Among 10 point defects in crystals that contain selenium, a crystal with a change in volume per atom of 3.720 %, within 0.200 %, is sought. Each change in volume per atom comes from a rev-vdW-DF2 calculation in Quantum ESPRESSO, done one candidate after another.

Each candidate's distance to the site's neighbours, known from earlier calculations, is given in the following table.

| candidate | crystal structure | defect | mean distance to neighbours (Å) |
|---|---|---|---|
| PtSeS | P3m1 | 25% N | 2.2486 |
| GeSb2Te3Se | Pm | I-doped, cell of 28 atoms | 3.0474 |
| Pt5Se7S3 | P3m1 | Bi-doped, cell of 45 atoms | 2.7277 |
| Mo4Te6SeS | Pm | In-doped, cell of 24 atoms | 2.9806 |
| GeSnSe2 | Pmn2_1 | 25% Bi | 2.8836 |
| TaMoTeSe3 | P3m1 | N-doped, cell of 24 atoms | 1.9948 |
| WMoTe2SeS | P3m1 | Cl-doped, cell of 24 atoms | 2.5054 |
| MoSeS | P-3m1 | Sb-doped, cell of 36 atoms | 2.7737 |
| GeSe2 | CdI2 type | Sb-doped, cell of 27 atoms | 2.7168 |
| NbW3SeS7 | P3m1 | 14.3% Sb | 2.9106 |

The choice is guided by earlier results for point defects in crystals that contain selenium: those with a larger distance to the site's neighbours mostly have a larger change in volume per atom.

The first candidate is NbW3SeS7 with 14.3% Sb, with a change in volume per atom of 2.966 %. Too low. Next comes In-doped Mo4Te6SeS, whose distance to the site's neighbours is larger at 2.9806 Å, and it gives 3.615 %. This is within the tolerance of the target, so this crystal is the one sought.